# Locating the share of Ba replaced by Ca at which Ba3BiN (Pm-3m) attains a given volume per atom

At what share of Ba replaced by Ca does the volume per atom of Ba3BiN (Pm-3m) reach 33.4 Å³, within 0.5 Å³? We answer this with PBEsol calculations in Quantum ESPRESSO. Runs are limited to 0, 33.3, 66.7 and 100 %, and no intermediate settings are available.

Starting at 100 %, we obtain 22.7 Å³.

At the extreme setting used first, the value was too low. Settings on one side are therefore the only ones left, and 66.7 % was tried next. It gave 26.6 Å³.

Drawing a straight line through the two most recent points gives about 9 % for the target. The closest setting we can use is 0 %, and it yields 33.2 Å³.

With this, the target of 33.4 Å³ is met within the tolerance, and the search stops here.